## Adjusting share of Li replaced by Na to reach a target Poisson's ratio in LiH (rock salt)

We want the share of Li replaced by Na at which LiH (rock salt) has a Poisson's ratio of 0.1618, to within 0.0050. The runs below use PBE in Quantum ESPRESSO 7.5. For this question, the choice is limited to 0, 25, 75 and 100 %, since those are the only settings at which runs are possible.

Starting at 100 %, we obtain 0.1752.

Starting from an extreme setting, the first result was too high. Settings on that side are exhausted by definition, so we move inward to 25 %. The result there is 0.1246.

The last two runs suggest, by a straight line, a setting of about 80 %. At 75 %, the closest available, the result is 0.1627.

That meets the target within the tolerance, which ends the search after three runs.